The runs below seek the strain along [001] under uniaxial stress at which Ga3AlAs4 (Cm) has an effective hole mass of 0.314 mₑ, within 0.050 mₑ. All of them were carried out with PBEsol in GPAW 26.7.0. The settings available for runs are 0, +1.5, +3 and +4.5 %, and each run uses exactly one of them.

The search begins at 0 %, where the result is 0.129 mₑ.

The search began at one end of the settings, where the result turned out too low. Only one direction was left open after that, and the following run, at +3 %, gave 0.212 mₑ.

Since the last change helped but did not go far enough, the next calculation is placed at +4.5 %, beyond the previous setting. It gives 0.455 mₑ.

No available setting gives a result within the tolerance of the target. The two neighbouring settings +3 % and +4.5 % bracket 0.314 mₑ, and the closer of them, +3 %, gives 0.212 mₑ. A straight line between their results would reach the target at about +3.6 %.